Search among 11 films with (10-10) faces for an electron affinity of 2.11 eV, tolerance 0.05 eV. Method: PBE+D3 in CP2K 2026.2, one candidate per run. All geometries come from a prior relaxation with PBE.

Earlier calculations give the band gap of each candidate:

```
candidate             crystal structure                     film  band gap (eV)
GaAs(10-10)                    wurtzite                   10.6 Å            0.8
GaInBiI(10-10)                   P6_3mc                   13.2 Å            0.3
MgZnO2(10-10)                      R-3m                    4.4 Å            0.8
MgTe(10-10)                    wurtzite                   16.0 Å            2.3
SiC(10-10)                     wurtzite         10.7 Å, H-capped            2.9
AlInS3(10-10)                       R-3                    3.7 Å            1.9
Al3Ga3Sb3As2P(10-10)               P31m                   18.8 Å            0.5
ZnS(10-10)                     wurtzite                   10.0 Å            2.2
Zn3Te2Se(10-10)                       –  11 Å, Se at the surface            1.4
Zn3Te2O(10-10)                        –   11 Å, O at the surface            0.6
CdS(10-10)                     wurtzite                   10.9 Å            1.5
```

Earlier results on films with (10-10) faces are used here. In that group, the electron affinity is mostly smaller where the band gap is larger. First candidate: Zn3Te2Se(10-10). Its electron affinity is 4.09 eV. Above target. Next candidate: SiC(10-10), whose band gap is larger at 2.9 eV. Result: 2.08 eV. That matches the target of 2.11 eV. This is the crystal sought.